Finding the strain along [100] under uniaxial stress that gives CaCoO2 (P4/mmm) a chosen volume per atom

The task is to find the strain along [100] under uniaxial stress at which CaCoO2 (P4/mmm) has a volume per atom of 11.73 Å³, within 0.01 Å³, using PBE in GPAW. The choice is limited to -2, -1, 0, +1 and +2 %, since runs are possible only there.

Starting at +1 %, the value is 11.81 Å³. So far the result is too high, and stretching a crystal usually gives it more volume. The search therefore continues with 0 %, giving 11.77 Å³. Through the last two results, a straight line meets the target at about −1.0 %, so the next run is at −1 %. It gives 11.73 Å³. The result is within the tolerance, and no further run is needed.